For CuO (P4_2/mmc), the biaxial strain in the (001) plane is varied until the calculated mean nearest-neighbour distance equals 1.9712 Å within 0.0008 Å. All runs use PBE in SIESTA. Calculations are available only at the following settings: -0.8, 0, +0.8 and +1.6 %.

The search begins at 0 %, which gives 1.9650 Å. With the result too low, the next setting is chosen on the side indicated by physics: stretching a crystal usually moves its atoms apart. The run at +0.8 % returns 1.9690 Å. A straight line through the last two runs reaches the target at about +1.24 %. The nearest available setting is +1.6 %, which gives 1.9729 Å. The target of 1.9712 Å lies between the results for the neighbouring settings +0.8 % and +1.6 %, but neither result is within the tolerance. The closest is +1.6 %, with 1.9729 Å. A straight line between the two results reaches the target at about +1.25 %.